Dependence of the volume per atom of CoNiSiGe (P2_1/m) on biaxial strain in the (010) plane

The biaxial strain in the (010) plane at which the volume per atom of CoNiSiGe (P2_1/m) reaches 12.21 Å³, within 0.01 Å³, is sought by calculations with PBEsol in VASP 6.6.1. Runs are restricted to -2, -1, 0, +1 and +2 %.

The search is started at 0 %, where 12.25 Å³ is obtained. The value obtained so far is too high. Since stretching a crystal usually gives it more volume, -1 % was run next, and 12.21 Å³ was obtained. The target of 12.21 Å³ is thereby met within the tolerance. No further runs are needed.